# Search among crystals of three elements for a crystal with a prescribed maximum zone-centre phonon frequency without LO shift

Among 16 crystals of three elements, one with a maximum zone-centre phonon frequency without LO shift of 959.4 cm⁻¹, within 30.0 cm⁻¹, was sought. The maximum zone-centre phonon frequency without LO shift was calculated for one candidate at a time with VASP 6.6.1 at the PBEsol level.

The table below gives the mean nearest-neighbour distance of each candidate, as obtained in earlier calculations.

\begin{tabular}{lrr}
\hline
candidate & structure & mean nearest-neighbour distance (Å) \\
\hline
InAu2Pd & Pmmm & 2.8677 \\
MnAl2Ni3 & P4/mmm & 2.4756 \\
BaTiO3 & Amm2 & 2.0706 \\
K2AuP & Cmcm & 2.8335 \\
TiTaMo2 & Cmm2 & 2.6813 \\
TaRhRu2 & P4/mmm & 2.7143 \\
NaClO3 & P2\_13 & 1.6840 \\
HfTiO4 & Cmmm & 1.9818 \\
Zr3TiSe8 & P-43m & 2.5976 \\
YAgTe2 & P-42\_1m & 2.8875 \\
NbVMo2 & P2/m & 2.6693 \\
CdPbP2 & I-42d & 2.5679 \\
LiPt2S3 & R-3m & 2.4150 \\
SrCaHg2 & Heusler & 3.3163 \\
NbGaO4 & I-4m2 & 1.9625 \\
Rb3BrO & Pm-3m & 2.9515 \\
\hline
\end{tabular}

In earlier results for crystals of three elements, candidates with a larger mean nearest-neighbour distance mostly showed a lower maximum zone-centre phonon frequency without LO shift. The search is directed accordingly. The first candidate was CdPbP2, for which a maximum zone-centre phonon frequency without LO shift of 306.3 cm⁻¹ was obtained. A result below the target was obtained, so NaClO3 was selected, having a smaller mean nearest-neighbour distance of 1.6840 Å. The calculation gave 943.2 cm⁻¹. The target of 959.4 cm⁻¹ is thus met within the tolerance, and the search is concluded after two runs.